Which of 13 crystals of space group P-3m1 has a band gap of 3.9 eV, within 0.1 eV? Candidates are calculated one at a time with rSCAN in VASP. Known mean nearest-neighbour distances of the candidates, taken from earlier calculations:

```json
[
  {"candidate": "Al3Pt2", "mean nearest-neighbour distance (Å)": 2.512},
  {"candidate": "Cs2PdC2", "mean nearest-neighbour distance (Å)": 2.237},
  {"candidate": "Be3Sb2", "mean nearest-neighbour distance (Å)": 2.464},
  {"candidate": "ZrPdTe4", "mean nearest-neighbour distance (Å)": 2.805},
  {"candidate": "Sc2InN3", "mean nearest-neighbour distance (Å)": 2.262},
  {"candidate": "MgSc2C2", "mean nearest-neighbour distance (Å)": 2.347},
  {"candidate": "Sc2O3", "mean nearest-neighbour distance (Å)": 2.102},
  {"candidate": "MgBe2As2", "mean nearest-neighbour distance (Å)": 2.387},
  {"candidate": "Sn3TeSe2", "mean nearest-neighbour distance (Å)": 3.043},
  {"candidate": "NaLi2LaBi2", "mean nearest-neighbour distance (Å)": 2.998},
  {"candidate": "Sc2GaN3", "mean nearest-neighbour distance (Å)": 2.194},
  {"candidate": "ScTa", "mean nearest-neighbour distance (Å)": 3.012},
  {"candidate": "Sc2AlN3", "mean nearest-neighbour distance (Å)": 2.161}
]
```

Within crystals of space group P-3m1, earlier results mostly pair a larger mean nearest-neighbour distance with a smaller band gap. The selection follows this.

A first calculation on Be3Sb2 returns 0.0 eV. Since this falls short, a candidate with a smaller mean nearest-neighbour distance is chosen: Sc2O3 (2.102 Å), which returns 3.9 eV. This is the crystal we were looking for, so the search stops here.